# Finding the pressure that gives Ti2SnPbO6 (P4/mmm) a chosen mean nearest-neighbour distance

Let me now determine at which pressure the mean nearest-neighbour distance of Ti2SnPbO6 (P4/mmm) equals 2.1186 Å to within 0.0020 Å. I calculate it with PBE, running SIESTA. I can only run the calculation at 0, 3, 6 and 9 GPa, so I will restrict the search to these settings.

To start, I take 0 GPa and get 2.1412 Å. So far the result is too high, and I know that pressure usually brings the atoms closer together. That points me to 3 GPa. It gives 2.1300 Å.

From a straight line through the two latest points I estimate about 6.1 GPa. So I run at 6 GPa, the nearest setting available, and find 2.1193 Å. This is close enough to the target of 2.1186 Å, and the search ends after three runs.